## Searching crystals that contain palladium for a wanted entropy at 298 K

The aim here is to find, among 11 crystals that contain palladium, one with an entropy at 298 K of 52 J/(K·mol of atoms) to within 1 J/(K·mol of atoms). Each candidate is calculated in turn using PET-OMAD-S in UPET. The table below summarizes what earlier calculations give for the volume per atom of each candidate.

| candidate | volume per atom (Å³) |
|---|---|
| TiPd3 (Cu3Au type) | 14.456 |
| BaPd (Cmcm) | 29.143 |
| Mg4Ag3PdSb4 (P-43m) | 22.002 |
| Pd3Pt (Cu3Au type) | 14.610 |
| InPd3 (I4/mmm) | 15.649 |
| PdRu (P4/mmm) | 13.897 |
| TaPdSi (Pnma) | 14.697 |
| PdAsSe (P2_13) | 18.758 |
| YPd2Sn (Heusler) | 18.713 |
| CsRb3Pd2C4 (Cm) | 26.397 |
| BePd (CsCl type) | 10.956 |

The choice is guided by earlier results for crystals that contain palladium: those whose volume per atom is larger mostly have an entropy at 298 K that is higher.

The first candidate is TaPdSi, with an entropy at 298 K of 30 J/(K·mol of atoms).

That is too low, so we turn to a crystal with a larger volume per atom: CsRb3Pd2C4, whose volume per atom is 26.397 Å³. It gives 37 J/(K·mol of atoms).

Since the result is below the target, the next candidate should have a larger volume per atom. We pick BaPd (29.143 Å³), which gives 52 J/(K·mol of atoms).

This crystal fits the target of 52 J/(K·mol of atoms), which ends the search.